Objective: the pressure at which CuBiTe2 (R-3m) has a volume per atom of 25.52 Å³, to within 0.10 Å³. Method: PET-OMAD-S as implemented in UPET. Calculations are available only at the following settings: 0, 1.5, 3 and 6 GPa.

At 3 GPa, the initial calculation yields 24.46 Å³. It is known that pressure lowers the volume per atom. As the value so far is too low, the search moves to 0 GPa, which gives 25.57 Å³. With this result inside the tolerance, the search concludes after two runs. Interpolation between runs gives exactly 25.52 Å³ at about 0.14 GPa.